For 10 crystals of space group Cm, the aim is to find one with an effective hole mass of 2.1 mₑ (tolerance 0.1 mₑ). The effective hole mass was obtained one candidate at a time, using PBEsol in GPAW. The following table lists the previously calculated band gap of each candidate.

| candidate | band gap (eV) |
|---|---|
| Zn2BeHg3S6 | 0.535 |
| Sc2GaInS6 | 1.405 |
| Mg3Zn3Se2S4 | 1.471 |
| Bi3SbTe3S3 | 0.589 |
| Ba4Y2ScGaSe10 | 1.031 |
| Cd6Te2SeS3 | 0.502 |
| CaMnSeS | 0.504 |
| ScSbTe2Se | 0.307 |
| Ti3GeO8 | 2.428 |
| AlGa5P6 | 1.524 |

For crystals of space group Cm, earlier results show that a larger band gap mostly goes with a larger effective hole mass. This was used to guide the choice. A first calculation for CaMnSeS yields 0.5 mₑ. To bring the result up, Ti3GeO8 was tried, having a larger band gap of 2.428 eV. It gives 2.1 mₑ. With the target of 2.1 mₑ matched within tolerance, the search ends at this crystal after two runs.